We sought the share of O replaced by S at which the maximum zone-centre vibration frequency of ScBO3 (R-3c) reaches 742.1 cm⁻¹, within 20.0 cm⁻¹, using MACE-MPA-0 calculations in MACE. Runs can be carried out only at 33.3, 66.7, 83.3 and 100 %, with no intermediate settings.

Starting at 83.3 %, we obtain 1075.9 cm⁻¹.

This exceeds the target, so a second run at 100 % was needed to see which way to proceed, and it gives 731.5 cm⁻¹.

With this result inside the tolerance, the search stops, having taken two runs in total.

By interpolating between the calculated points, we estimate that exactly 742.1 cm⁻¹ is reached near 99.5 %.